The question for Bi2S3 (R-3m) is at which biaxial strain in the (0001) plane its density reaches 6.590 g/cm³, within 0.009 g/cm³. We answer it with r2SCAN+D3(BJ) calculations in VASP 6.6.1. The setup allows runs at -1.5, -0.75, 0, +0.75 and +1.5 % only, and nothing in between.

At 0 %, the starting point, the result is 6.546 g/cm³.

Our current value was too low. Physics helps here: stretching a crystal usually lowers its density. That fixes the side of the next setting, −1.5 %, and the run there gave 6.646 g/cm³.

A straight line through the last two runs reaches the target at about −0.66 %. The nearest setting available is −0.75 %, and it gives 6.596 g/cm³.

This result is inside the tolerance, so the search is complete.